Which biaxial strain in the (0001) plane gives Si3N4 (P31c) the wanted minimum direct gap

To find the biaxial strain in the (0001) plane at which Si3N4 (P31c) has a minimum direct gap of 4.78 eV (within 0.02 eV), I ran PBEsol calculations in VASP 6.6.1. Only -1, -0.5, 0, +0.5 and +1 % are available as settings for the runs.

Starting at +1 %, the result is 4.41 eV. The opening run was at the limit of the settings and gave too low a value. All other settings are therefore on the same side, and +0.5 % came next. It returned 4.51 eV. Drawing a straight line through the last two results gives roughly −0.85 %. The next run is at −1 %, the nearest available setting, and gives 4.79 eV. That result is within the tolerance of the target, which ends the search.